Runs at different values of the strain along [001] under uniaxial stress were performed with r2SCAN in GPAW 26.7.0 in order to bring the transverse strain of Al5AsP4 (I-4) to 0.83 %, within 0.08 %. Runs are possible at -2.4, -1.2, +1.2 and +2.4 % only, and no other settings were considered.

The first calculation, at +2.4 %, gives -0.76 %.

Because a crystal that is stretched in one direction usually shrinks across it, and the current value is too low, the search was moved to -1.2 %. There, 0.40 % was obtained.

Assuming a linear dependence between the last two points, the target would be reached at about -2.5 %. At -2.4 %, the nearest setting available, 0.81 % is obtained.

This is within the tolerance of the target, 0.83 %, and the search was ended after three runs.